CaLi4MgSi2 (R3m): finding the biaxial strain in the (0001) plane that gives a chosen density of states near the Fermi level

This section determines the biaxial strain in the (0001) plane at which CaLi4MgSi2 (R3m) attains a density of states near the Fermi level of 0.22 states/eV per atom, with a tolerance of 0.01 states/eV per atom. All runs use PBEsol in VASP 6.6.1. The settings open to calculation are -2, -1, 0 and +1 %.

We begin at 0 %. The result is 0.16 states/eV per atom. The first result is too low. A second run at -2 % is needed to see the trend, and it gives 0.22 states/eV per atom. With this result the target is met within the tolerance. In total the search took two runs.